## On the pressure at which CaSnO3 (R-3) attains a prescribed mean nearest-neighbour distance

We seek the pressure at which CaSnO3 (R-3) attains a mean nearest-neighbour distance of 2.061 Å, within 0.002 Å, using rigid-ion Morse calculations in LAMMPS. Calculations are, however, available only at 0, 3, 6, 9 and 12 GPa, so the answer must be drawn from these settings alone.

We begin at 0 GPa, which gives 2.084 Å. It is known that pressure usually brings the atoms closer together. As the result obtained so far is too high, the search moves accordingly to 6 GPa, where the value is 2.060 Å. This agrees with the target of 2.061 Å to within the tolerance, and the search ends after two runs.